## Crystals of space group I4_1md: a search by formation energy

Here we have 12 crystals of space group I4_1md, and we look for one with a formation energy of −1.924 eV/atom, within 0.100 eV/atom. The formation energy is calculated for one candidate at a time with PBE in CP2K.

The mean atomic mass is already known for every candidate. Here it is:

| candidate | mean atomic mass (u) |
|---|---|
| LaPtGe | 135.5 |
| LuTaO4 | 70.0 |
| YNbO4 | 41.0 |
| TaAs | 127.9 |
| Ga2TeS2 | 66.2 |
| NbNO | 41.0 |
| TaMoSi2Ge2 | 79.7 |
| TiSiO4 | 23.3 |
| NbP | 61.9 |
| HfSiO4 | 45.1 |
| LaAlSi | 64.7 |
| MoO2 | 42.6 |

For crystals of space group I4_1md, a higher mean atomic mass mostly goes with a higher formation energy, as earlier results show. That helps us decide which candidate to try.

We start with YNbO4. Its formation energy comes out as −3.039 eV/atom. Too low. So we look for a higher mean atomic mass and choose TaMoSi2Ge2, at 79.7 u. Its result is −0.263 eV/atom. A straight line through the last two results puts the target at a mean atomic mass of about 56.5 u. Of the crystals left, NbP comes nearest, with 61.9 u, and it gives −1.047 eV/atom. A linear estimate based on the last two results points to a mean atomic mass of about 42.0 u. We pick MoO2, whose mean atomic mass of 42.6 u is nearest among the remaining crystals, and get −1.876 eV/atom. That is the crystal we wanted. The search ends here.